The task is to find, among 9 crystals of four elements, a crystal whose formation energy is −2.2933 eV/atom. A deviation of 0.0700 eV/atom is allowed. The calculations use PBE in SIESTA, one crystal after another.

For every candidate we already know the mean atomic mass. The table gives it.

```
candidate           mean atomic mass (u)
YScIn2N4 (Cm)                       52.4
BaNiCuAs2 (I-4m2)                   81.9
RbCaInP2 (P-4m2)                    60.5
Ba2NbSnO6 (Pmm2)                    58.2
AlGa7Sb6N2 (R3m)                    79.6
CaAl2PbO6 (P4/mmm)                  39.7
AlAgMo2O8 (P2)                      37.9
YScIn2N4 (I4/mmm)                   52.4
Sc2ZrHf5N2 (Amm2)                  110.2
```

Among crystals of four elements, a higher mean atomic mass mostly goes with a higher formation energy. This is known from earlier results, and it guides our choice.

For AlGa7Sb6N2, the first candidate, we get 0.0500 eV/atom. This is too high. So we pick a crystal with a lower mean atomic mass: CaAl2PbO6, with 39.7 u. It gives −2.2619 eV/atom. This matches the target of −2.2933 eV/atom, so this crystal is the answer.